A search among crystals that contain nickel for a chosen maximum zone-centre phonon frequency without LO shift

My question here is which of 13 crystals that contain nickel reaches a maximum zone-centre phonon frequency without LO shift of 411 cm⁻¹, with a tolerance of 7 cm⁻¹. I answered it by calculating candidates one after another with MACE-MPA-0 in MACE. To guide the search, I use the mean atomic mass, which is known for all candidates and given below.

```json
[
  {"candidate": "Ni3Cu5", "structure": "Cm", "mean atomic mass (u)": 61.73},
  {"candidate": "NiIr2Si6", "structure": "Immm", "mean atomic mass (u)": 67.96},
  {"candidate": "Mn3Ni8Pt", "structure": "C2/m", "mean atomic mass (u)": 69.12},
  {"candidate": "NiPd3Pt4Si8", "structure": "Pm", "mean atomic mass (u)": 86.43},
  {"candidate": "Ni7PdSi8", "structure": "Pm", "mean atomic mass (u)": 46.37},
  {"candidate": "Co2NiPt", "structure": "P4/mmm", "mean atomic mass (u)": 92.91},
  {"candidate": "Fe2NiPt", "structure": "Cmmm", "mean atomic mass (u)": 91.37},
  {"candidate": "Al3Ni2Cu", "structure": "Pm", "mean atomic mass (u)": 43.65},
  {"candidate": "LuYInNi2", "structure": "Amm2", "mean atomic mass (u)": 99.22},
  {"candidate": "BaNi2SiPb", "structure": "I4mm", "mean atomic mass (u)": 98.00},
  {"candidate": "MnFeNi5Pt", "structure": "Pmmm", "mean atomic mass (u)": 74.92},
  {"candidate": "Ni3Ag2Sn2", "structure": "C2/m", "mean atomic mass (u)": 89.89},
  {"candidate": "Co5NiIr2", "structure": "C2/m", "mean atomic mass (u)": 92.22}
]
```

Earlier results for crystals that contain nickel show that those with a higher mean atomic mass mostly have a lower maximum zone-centre phonon frequency without LO shift. I use this to guide the choice of the next candidate. The first candidate is Co2NiPt, with a maximum zone-centre phonon frequency without LO shift of 218 cm⁻¹. This is too low, so I turned to a crystal with a lower mean atomic mass: Ni7PdSi8, whose mean atomic mass is 46.37 u. It gives 386 cm⁻¹. The result is below the target. Moving to a lower mean atomic mass, I took Al3Ni2Cu, at 43.65 u, which gives 414 cm⁻¹. With this, I have found the crystal sought. The search took three runs.